Searching over thickness of a film with (11-20) faces for a target ionisation energy in Al3GaSb4 (R3m)

I looked for the thickness of a film with (11-20) faces at which Al3GaSb4 (R3m) has an ionisation energy of 4.771 eV, allowing 0.010 eV either way, and used PBE in VASP 6.6.1 for every run. Runs can be done at 4.4, 6.6, 8.8 and 11 Å and at no other setting.

I started at 4.4 Å, which gave 5.050 eV. My first run used a setting at one end of the available range, and its value was already too high. That left only the settings on one side, so I ran 6.6 Å next, which gave 4.821 eV. That moved toward the target without reaching it. I continued to 8.8 Å and got 4.776 eV. Since this lies within the tolerance, no further runs were needed. The search took three runs in total.